Among 9 crystals of two elements, one with a band gap of 6.664 eV, within 0.200 eV, is wanted. The calculations are done with PBE+D3(BJ)+SOC in VASP 6.6.1, candidate by candidate. Note the two steps: the structures were relaxed with PBE+D3(BJ), and the properties were calculated afterwards with a different method.

Here are the candidates with their mean atomic mass, which is known in advance.

| candidate | mean atomic mass (u) |
|---|---|
| MgCl2 (CdI2 type) | 32 |
| MgF2 (CdI2 type) | 21 |
| SnS2 (P6_3mc) | 61 |
| SnS2 (I-42d) | 61 |
| SnS2 (Fd-3m) | 61 |
| MgI2 (CdI2 type) | 93 |
| In3Ag7 (P3m1) | 110 |
| MgBr2 (CdI2 type) | 61 |
| SnS2 (P6_3/mmc) | 61 |

Earlier results for crystals of two elements show that those with a higher mean atomic mass mostly have a smaller band gap. We use this to guide the choice of the next candidate. We begin with MgCl2. Its band gap comes out as 5.534 eV. That is too low. Moving to a lower mean atomic mass, we take MgF2, whose mean atomic mass is 21 u. Its result is 6.757 eV. The search ends here, as this crystal matches what we were looking for.